## Finding the share of As replaced by P at which InAs (zinc blende) reaches a target bulk modulus

I looked for the share of As replaced by P that brings the bulk modulus of InAs (zinc blende) to 57.9 GPa, within 0.6 GPa, using PBE in GPAW and trying one setting after another. Bear in mind that the calculations can be set up at 0, 25, 50, 75 and 100 % and at no other settings.

To begin with I tried 50 %, which gave 54.0 GPa. It was too low, and without a second point I had no idea which way to go, so I ran 0 % as well, giving 49.7 GPa. Drawing a straight line through the last two results puts the target at roughly 95 %. The closest setting I could use was 100 %, and there the result was 61.0 GPa. The last two runs, joined by a straight line, point to about 73 %. I ran the nearest setting available, 75 %, which came out at 58.0 GPa. Since this lies within the tolerance, the search was complete after four runs.